**Which of the crystals that contain phosphorus reaches the target effective electron mass**

The study searches 11 crystals that contain phosphorus for one with an effective electron mass of 0.35 mₑ, within 0.01 mₑ. We compute the effective electron mass for one candidate after another, using PBE in SIESTA. Before these calculations, we relax the crystal structures with PBEsol.

Earlier calculations give the band gap of each candidate, as the table lists.

| candidate | structure | band gap (eV) |
|---|---|---|
| Al2In3P5 | R3m | 1.264 |
| Al3In3SbAs3P2 | P31m | 0.901 |
| Si2P2S | Cmc2_1 | 1.332 |
| GaIn4P5 | Imm2 | 0.943 |
| Ga5BP6 | Cm | 1.212 |
| Na2AsPH8O10 | Pm | 4.375 |
| Y2AlGaP4 | Cm | 0.870 |
| Mg3P2 | Pn-3m | 1.062 |
| Al3In2As4P | Imm2 | 1.252 |
| Ga5InP6 | Cm | 1.544 |
| SrIn2P2 | P6_3/mmc | 0.406 |

The search draws on earlier results for crystals that contain phosphorus, in which the effective electron mass is mostly larger where the band gap is larger.

GaIn4P5 comes first and gives 0.07 mₑ. Since the value lies below the target, we choose a larger band gap and calculate Si2P2S (1.332 eV), which gives 0.35 mₑ. The search therefore ends with this crystal after two runs.